### Matching a set value of minimum direct gap in a screen of films with (100) faces

The question addressed was which of 9 films with (100) faces attains a minimum direct gap of 0.9 eV, within 0.1 eV. The minimum direct gap was calculated successively for single candidates, using r2SCAN+D4 with the unnamed code.

Values of mean nearest-neighbour distance from earlier calculations are collected below for all candidates.

```
candidate	crystal structure	film	mean nearest-neighbour distance (Å)
LaBiTeO2(100)	I4mm	6.1 Å	2.446
Ga5AsP3N(100)	Imm2	3.8 Å	2.174
MgCdHg3S5(100)	Imm2	8.3 Å	2.462
ThSiO4(100)	I4_1/amd	10.7 Å	1.744
Ga2AgAsSe2(100)	I-4m2	4.0 Å	2.374
ZnHgSe2(100)	Pna2_1	14.3 Å	2.465
KAg2AsO4(100)	I-42m	5.9 Å	1.946
In2CuAsSe2(100)	I-4m2	8.4 Å	2.499
Ba2Cu2O3(100)	C2/m	19.4 Å	1.981
```

The selection is guided by earlier results for films with (100) faces, in which a larger mean nearest-neighbour distance mostly went with a smaller minimum direct gap.

1. The search was started with KAg2AsO4(100). Its minimum direct gap was found to be 1.3 eV.
2. A result above the target was obtained, so Ba2Cu2O3(100) was selected, having a larger mean nearest-neighbour distance of 1.981 Å. The calculation gave 2.3 eV.
3. Against expectation, the value for Ba2Cu2O3(100) lies further from the target. Evidently the mean nearest-neighbour distance does not determine the outcome alone. The search was continued. Since the last result was too high, a candidate with a larger mean nearest-neighbour distance was taken. For Ga5AsP3N(100) (2.174 Å), 0.9 eV was obtained.

The target of 0.9 eV is thus met within the tolerance, and the search is concluded after three runs.